At which strain along a shortest lattice vector under uniaxial stress does the maximum zone-centre phonon frequency without LO shift of ZrS2 (single layer) reach 337.4 cm⁻¹, within 0.5 cm⁻¹? Calculations with WC in GPAW answer this. Values are available at -1.5, -0.75, 0, +0.75 and +1.5 %. Other settings have no entries.

At 0 %, the first run gives 341.8 cm⁻¹. The result is above the target. A second run at -1.5 % shows the direction. It gives 346.4 cm⁻¹. By a straight line through the last two points, the target lies at about +1.43 %. Nearest setting: +1.5 %. Result: 337.4 cm⁻¹. That is within the tolerance. In total the search took three runs.